**The thickness of a film with (001) faces required for a prescribed band gap in HfO2 (I4_1/amd)**

At which thickness of a film with (001) faces does HfO2 (I4_1/amd) attain a band gap of 4.16 eV within 0.02 eV? I address this question with r2SCAN in VASP. All structures were relaxed with PBEsol prior to the calculations reported here. For this question I was limited to 5.2, 7.8, 10.5 and 13.1 Å.

My first run, at 7.8 Å, gives 4.28 eV. The value so far exceeds the target. To find the right direction, I make a second run at 13.1 Å and find 4.10 eV. Because the target falls between the values at 7.8 Å and 13.1 Å, the next run is at 10.5 Å. The result is 4.16 eV. With 4.16 eV at 10.5 Å, the target of 4.16 eV is reached after three runs.